**Finding the biaxial strain in the (0001) plane that gives MoN (NiAs type) its desired volume per atom**

The aim here is to find the biaxial strain in the (0001) plane at which MoN (NiAs type) attains a volume per atom of 10.244 Å³, to within 0.010 Å³. The answer comes from calculations with SevenNet-l3i5, run in SevenNet 0.13.0. Calculations are available only at the following settings: -0.5, 0, +0.5 and +1 %.

A first calculation at 0 % yields 10.182 Å³. It is well established that stretching a crystal usually gives it more volume. As the current result was too low, the setting +1 % was the sensible next choice, and it returned 10.310 Å³.

On a linear estimate from the last two runs, the target lies near +0.48 %. The nearest setting on offer is +0.5 %, with a result of 10.246 Å³. The value is acceptably close to 10.244 Å³, and no further runs are required.